Finding the biaxial strain in the (001) plane at which ZrO2 (rutile) reaches a target band gap

We want the biaxial strain in the (001) plane at which ZrO2 (rutile) has a band gap of 3.601 eV. A tolerance of 0.004 eV is allowed. The runs use PBE in GPAW. Before these calculations, the structures had been relaxed with PBEsol. Runs are possible only at -1, -0.5, 0, +0.5 and +1 %.

The first run is at -1 %. It gives 3.686 eV. The first run used the setting at one end of the range, and its value came out too high. Only settings on one side remain, so 0 % is next. It gives 3.646 eV. A straight line through the last two runs reaches the target at about +1.12 %. The nearest available setting is +1 %. It gives 3.603 eV. This is within the tolerance. The search ends after three runs.